The aim is to find the uniaxial strain along x at which ZnS (wurtzite) has a volume per atom of 18.61 Å³ (within 0.03 Å³), using LDA calculations carried out with the unnamed code. Runs are restricted to -3, -2.4, -1.8, -1.2, -0.6 and 0 %.

A value of 18.14 Å³ is obtained in the first run, at -2.4 %. Because stretching a crystal usually gives it more volume, a result that is too low points to -1.2 % as the next setting. That run gives 18.36 Å³. A linear estimate from the last two points puts the target near +0.16 %, so the next run is at 0 %, the closest available setting. It yields 18.59 Å³. This lies within the tolerance, so the search ends here.